# Screening of crystals of space group P3m1 that contain nitrogen by mean nearest-neighbour distance

One candidate at a time, PET-OMat-S calculations in UPET are used to find which of 9 crystals of space group P3m1 that contain nitrogen reaches a mean nearest-neighbour distance of 2.45 Å, to within 0.01 Å.

Already available for all candidates is the mean atomic mass:

| candidate | mean atomic mass (u) |
|---|---|
| Al2B2PN3 | 18.6 |
| Cr2Mo2CN3 | 43.7 |
| TaW3Mo2N6 | 84.0 |
| Ga3InAs2N2 | 62.7 |
| Y4AlGa3N8 | 44.0 |
| YGa3N4 | 44.3 |
| TaNbVN3 | 61.1 |
| Ta2Mo4CN5 | 69.0 |
| SnPbSbN | 115.4 |

For crystals of space group P3m1 that contain nitrogen, a higher mean atomic mass has mostly been found together with a larger mean nearest-neighbour distance in earlier results. The next candidate was selected on this basis. First run, Al2B2PN3: mean nearest-neighbour distance 1.71 Å. Since the result is too low, SnPbSbN follows, its mean atomic mass being higher at 115.4 u. It gives 2.45 Å. With this result the search ends, since this crystal is the one being looked for.